### Selecting one of the crystals of three elements by its volume per atom

The question was which of 12 crystals of three elements had a volume per atom of 25.66 Å³, within 0.30 Å³. The volume per atom was calculated with PBE in VASP, one candidate at a time. Before the search, the mean atomic mass of every candidate was available. These values are listed in the table that follows.

```
candidate   structure  mean atomic mass (u)
La2SO6           C2/c                    45
Tb2Fe11Ni6       R-3m                    68
FeHO2            Pnma                    22
Mn2CrAs3           Pm                    64
GePbB12        P4/mmm                    29
TmMn12Fe        Fm-3c                    63
Li8CoO6        P6_3cm                    14
Y2Sc5N7          R-3m                    36
MnNi6O8          R-3m                    36
TiWO4            C2/m                    49
CoWAs8          P-31c                    84
MgZnTe2          R-3m                    86
```

For crystals of three elements, earlier work had found that the volume per atom tended to be larger when the mean atomic mass was higher. This served as a guide in choosing candidates. For Tb2Fe11Ni6, the first candidate, the volume per atom was 13.18 Å³. The result fell short of the target, and a candidate with a higher mean atomic mass was chosen, MgZnTe2 at 86 u. This gave 25.47 Å³. This crystal matched the target, and the search was complete after two runs.